Which of 12 crystals of space group Pm has a minimum direct gap of 1.4 eV, to within 0.1 eV? We calculate the minimum direct gap with r2SCAN+D3(BJ)-ATM in the unnamed plane-wave code, one candidate at a time.

Earlier calculations give the following values of mean nearest-neighbour distance for the candidates.

| candidate | mean nearest-neighbour distance (Å) |
|---|---|
| SiGe5N8 | 1.8004 |
| WSeS | 2.4469 |
| Si2GeSnO8 | 1.8249 |
| ZrTiS6 | 2.2910 |
| Al3GaSb2AsP | 2.4646 |
| ZrSi2GeO8 | 1.8307 |
| ZrHfSn2S8 | 2.5416 |
| Mo4Te3Se5 | 2.5751 |
| GaIn3Sb2AsP | 2.5568 |
| K2TaNbO6 | 2.0971 |
| Ga3InN4 | 1.9588 |
| HfSi2GeO8 | 1.8291 |

The choice is guided by what earlier results show for crystals of space group Pm, namely that a larger mean nearest-neighbour distance mostly comes with a smaller minimum direct gap. The first candidate is Al3GaSb2AsP, with a minimum direct gap of 1.2 eV. Too low. The next candidate, ZrTiS6, has a smaller mean nearest-neighbour distance (2.2910 Å) and gives 0.9 eV. The result for ZrTiS6 moved away from the target, against the rule of thumb, so the mean nearest-neighbour distance is evidently not all that counts. We continue the search. To bring the value up, we pick Ga3InN4, whose mean nearest-neighbour distance of 1.9588 Å is smaller. This yields 1.4 eV. The search is therefore over: this crystal meets the requirement.